### Adjusting the pressure to obtain a given band gap in Ca2ZnCl2O2 (I4/mmm)

I looked for the pressure at which the band gap of Ca2ZnCl2O2 (I4/mmm) reaches 1.62 eV, within 0.05 eV, by calculating it with PBEsol in VASP 6.6.1. Only 0, 5, 10 and 15 GPa can be used as settings.

A first run at 0 GPa results in 1.89 eV. First run: an extreme setting, and the value is too high. There is nothing further out in that direction, so the search moves the other way. 5 GPa gives 1.83 eV.

Since the last step did not go far enough, I moved on to 15 GPa and obtained 1.52 eV. A linear estimate from the last two points gives about 11.8 GPa, so I chose the nearest available setting, 10 GPa. This yields 1.76 eV. Between the neighbouring settings 10 GPa and 15 GPa the result crosses the target of 1.62 eV, but neither run falls within the tolerance. Of the two, 15 GPa is closer, at 1.52 eV. Interpolating linearly, I estimate that the target would be reached at about 12.9 GPa.